# Searching films with (010) faces for a given electron affinity

The target is an electron affinity of 4.671 eV, with a tolerance of 0.100 eV, among 10 films with (010) faces. Each candidate is calculated separately with PBE in CP2K. These runs start from structures that had already been relaxed with PBEsol.

The band gap of each candidate is already known from earlier calculations:

| candidate | crystal structure | film | band gap (eV) |
|---|---|---|---|
| La2MgTiO6(010) | P2_1/c | 11.1 Å | 3.0 |
| Al2In3SbP4(010) | Cm | 8.2 Å | 1.3 |
| Ge2Sb2Te5(010) | Cm | 6.0 Å | 0.4 |
| Al4AsP3(010) | Cm | 5.9 Å | 0.3 |
| Li4BrCl3(010) | C2/m | 3.6 Å | 5.1 |
| GaIn3As2P2(010) | Cm | 6.2 Å | 0.5 |
| AlBN2(010) | Cm | 6.7 Å | 2.1 |
| LaY3O6(010) | Cm | 5.5 Å | 2.5 |
| LaYO3(010) | C2/m | 3.8 Å | 2.8 |
| KHS(010) | P2_1/m | 9.7 Å | 3.1 |

In earlier results for films with (010) faces, the band gap and the electron affinity mostly move in opposite directions. A larger band gap therefore points to a smaller electron affinity, and that guides the choice.

First up is Li4BrCl3(010). Its electron affinity comes out at 1.973 eV. To bring the value up, the next candidate has a smaller band gap: AlBN2(010) (2.1 eV). The result is 2.721 eV. The last result lies below the target. Going to a smaller band gap, the choice is Al4AsP3(010) with 0.3 eV, giving 5.154 eV. The straight line through the two most recent results crosses the target at a band gap of about 0.7 eV. GaIn3As2P2(010), at 0.5 eV, is the closest candidate left and gives 4.661 eV. This is close enough to 4.671 eV, and the search ends here after four runs.